**Minimum direct gap screening of crystals that contain lithium**

The task is to find which of 11 crystals that contain lithium has a minimum direct gap of 4.44 eV, within 0.20 eV. We calculate the minimum direct gap one candidate at a time with PBE in CP2K 2026.2. The structures are relaxed with r2SCAN first and then used as they are. The mean atomic mass is known beforehand for each candidate:

```
candidate            mean atomic mass (u)
LiF (rock salt)                        13
LiTi2BiO6 (R3)                         41
Li3ScCl4F2 (I4/mmm)                    25
LiNbO2 (P6_3/mmc)                      33
Li2SiO3 (Cmc2_1)                       15
Li3Al2GaO6 (C2/m)                      20
LiTaN2 (R-3m)                          54
LiScAg2Cl6 (Fm-3m)                     48
CsLiS (P6_3/mmc)                       57
Li2TiF6 (P4_2/mnm)                     20
LiTiSnBiO6 (R3)                        48
```

Earlier results show a trend within crystals that contain lithium. A higher mean atomic mass mostly comes with a smaller minimum direct gap, which points to the next candidate. We start with CsLiS, which gives 2.21 eV. Below target. Next comes LiTi2BiO6, with a lower mean atomic mass (41 u), and the result is 2.87 eV. That is too low, so the next candidate has a lower mean atomic mass: LiNbO2, at 33 u. It gives 1.68 eV. Against expectation, LiNbO2 shifts the result away from the target. We conclude that mean atomic mass alone does not control it and continue. To raise the value, we pick a crystal with a lower mean atomic mass, Li2SiO3 at 15 u. It gives 5.75 eV. The result exceeds the target. We move to a higher mean atomic mass and take Li3ScCl4F2 (25 u), which yields 4.28 eV. This crystal fits the target of 4.44 eV, and the search stops here.